Search among 12 crystals that contain iodine for a bulk modulus of 32.97 GPa, within 0.80 GPa. Each candidate is calculated separately with PBEsol, using VASP.

From earlier calculations, the formation energy of every candidate is known. The values are:

```json
[
  {"candidate": "Zn6P3IBr2 (P31m)", "formation energy (eV/atom)": -0.373},
  {"candidate": "CsTlICl (P4mm)", "formation energy (eV/atom)": -1.347},
  {"candidate": "Zn2PI (P3m1)", "formation energy (eV/atom)": -0.323},
  {"candidate": "K3NaI4 (Pm-3m)", "formation energy (eV/atom)": -1.550},
  {"candidate": "Tl2IBr (P4/mmm)", "formation energy (eV/atom)": -0.798},
  {"candidate": "Cs2PtI6 (Fm-3m)", "formation energy (eV/atom)": -1.043},
  {"candidate": "Cs3RbIBrCl2 (P4/mmm)", "formation energy (eV/atom)": -1.857},
  {"candidate": "InTlAg2I4 (I422)", "formation energy (eV/atom)": -0.503},
  {"candidate": "K2Na2I2O (I4/mmm)", "formation energy (eV/atom)": -1.345},
  {"candidate": "CuAg3I4 (P-43m)", "formation energy (eV/atom)": -0.333},
  {"candidate": "Cs2RbI3 (P-3m1)", "formation energy (eV/atom)": -1.672},
  {"candidate": "Tl3IBr2 (P-6m2)", "formation energy (eV/atom)": -0.823}
]
```

Among crystals that contain iodine, a higher formation energy has mostly gone with a higher bulk modulus in earlier results. The search uses this as a guide.

For Tl3IBr2, the first candidate, the calculated bulk modulus is 20.00 GPa. Since the value is below the target, we move to a higher formation energy and take Zn2PI, whose formation energy is -0.323 eV/atom. The result is 32.89 GPa. The tolerance is met, and the search ends with this crystal.